**Biaxial strain in the (001) plane as a means to set the volume per atom of Na2MgZnAs2 (P-4m2)**

At which biaxial strain in the (001) plane does the volume per atom of Na2MgZnAs2 (P-4m2) come to 21.48 Å³, within 0.06 Å³? This is answered with PET-MAD-S 1.6 in UPET. Runs are available only at -2, -1, 0, +1 and +2 %.

Starting at 0 %, the value is 21.19 Å³. The next run uses +2 % and gives 21.82 Å³. This choice follows from the last result, which was too low, and from the fact that stretching a crystal usually gives it more volume.

A straight line through the last two points crosses the target at about +0.9 %. The run at +1 %, the nearest setting, gives 21.51 Å³. The target is met at +1 %, with 21.51 Å³. In total, three runs were made.